For Li4Nb4SO7 (Cm), we look for the biaxial strain in the (001) plane at which the minimum direct gap equals 1.676 eV within 0.008 eV. Each run uses r2SCAN in VASP 6.6.1. The setting must come from the list 0, +0.75, +1.5 and +2.25 %, as these are the only values at which a run is possible.

We start the search at 0 %, which gives 1.716 eV. With the first run at the outermost setting and its value too high, all remaining settings lie on a single side. The calculation therefore continues with +1.5 %, which yields 1.629 eV. The last two runs, joined by a straight line, point to roughly +0.69 %. We choose +0.75 %, the nearest available setting, and find 1.677 eV. Here the result reaches the target of 1.676 eV within the tolerance, and the search ends.

All runs from the preceding discussion appear in the table below in the order of their execution.

<table>
<tr><th>strain (%)</th><th>minimum direct gap (eV)</th></tr>
<tr><td>0</td><td>1.716</td></tr>
<tr><td>1.5</td><td>1.629</td></tr>
<tr><td>0.75</td><td>1.677</td></tr>
</table>